We have 9 crystals of space group Pmc2_1. We look for one with a minimum direct gap of 2.0 eV, within 0.1 eV. Each candidate is calculated separately with r2SCAN, using the unnamed code. Earlier calculations give the mean nearest-neighbour distance of each candidate. They are listed below.

```
candidate   mean nearest-neighbour distance (Å)
TiGeO4                                    1.809
NaInSnO4                                  2.107
WSnO5                                     1.845
AlInP2                                    2.415
MgZnS2                                    2.364
Na2SrCdSb2                                3.095
ZnCdTe2                                   2.696
HgCdTe2                                   2.839
InAgSnO4                                  2.093
```

Among crystals of space group Pmc2_1, a larger mean nearest-neighbour distance mostly goes with a smaller minimum direct gap. This is known from earlier results, and it guides our choice. The search begins with NaInSnO4, which gives 2.4 eV. Too high. We move to a larger mean nearest-neighbour distance and choose MgZnS2 (2.364 Å). This gives 3.3 eV. For MgZnS2 the value moved the wrong way. The rule of thumb fails here. The mean nearest-neighbour distance alone does not decide the result. We continue. We are too high. A crystal with a larger mean nearest-neighbour distance should help. ZnCdTe2 has 2.696 Å and gives 1.4 eV. The value falls short of the target. Next is AlInP2, with a smaller mean nearest-neighbour distance, namely 2.415 Å. The calculation gives 2.0 eV. This matches the target of 2.0 eV, so this crystal is the answer.